Task: find the share of Ti replaced by Nb at which Ti3TaAl8 (Cm) has a volume per atom of 15.89 Å³, within 0.01 Å³. The runs use PBEsol in VASP 6.6.1. We can run the calculation at 0, 33.3, 66.7 and 100 % only.

The first run is at 33.3 %. It gives 15.71 Å³.

The result is too low. To find which way to go, the next run is at 100 %. It gives 15.89 Å³. This meets the target 15.89 Å³. No further runs are needed.